This section identifies which of 8 crystals of space group P4/mmm that contain bromine has a minimum direct gap of 5.5 eV, within 0.1 eV. We calculated candidates one by one with HSE06 in VASP. All structures were first relaxed with r2SCAN.

The known mean atomic mass of every candidate is listed below.

| candidate | mean atomic mass (u) |
|---|---|
| CsCdIBr2 | 106 |
| Ag2IBr | 106 |
| K2IBr | 71 |
| CsPbIBr2 | 125 |
| CsCaIBr2 | 92 |
| Li2IBr | 55 |
| Cs2CdPbBr6 | 106 |
| Na2IBr | 63 |

The choice of candidates followed a trend from earlier results for crystals of space group P4/mmm that contain bromine. In these, the minimum direct gap mostly falls as the mean atomic mass rises.

The first candidate is CsPbIBr2. Its minimum direct gap is 2.0 eV.

The result falls short of the target. K2IBr, with its lower mean atomic mass of 71 u, gives 5.2 eV.

A straight line through the last two results puts the target at a mean atomic mass of about 66 u. Of the remaining candidates, Na2IBr comes nearest (63 u). It gives 4.9 eV.

The result for Na2IBr moved away from the target, against the rule of thumb. The mean atomic mass is not all that counts. To raise the result, we chose Li2IBr, whose mean atomic mass is lower (55 u). This gives 5.5 eV.

This is the crystal that was sought.